Tuning the mean nearest-neighbour distance of Ti3Mo2C2N3 (R3m) by pressure

At which pressure does the mean nearest-neighbour distance of Ti3Mo2C2N3 (R3m) come to 2.1144 Å, to within 0.0020 Å? This question is addressed through r2SCAN calculations carried out in VASP. The available settings are limited to 0, 4, 8, 12 and 16 GPa, and calculations at intermediate values are not possible.

The initial run was made at 0 GPa and produced 2.1224 Å. Because pressure usually brings the atoms closer together, a value that is too high indicates which side of the range to pursue. The run at 8 GPa was chosen on that basis and yields 2.1063 Å. A straight line through the last two runs reaches the target at about 4.0 GPa. The nearest available setting is 4 GPa, which gave 2.1141 Å. This value agrees with the target of 2.1144 Å within the tolerance, and the search ends here.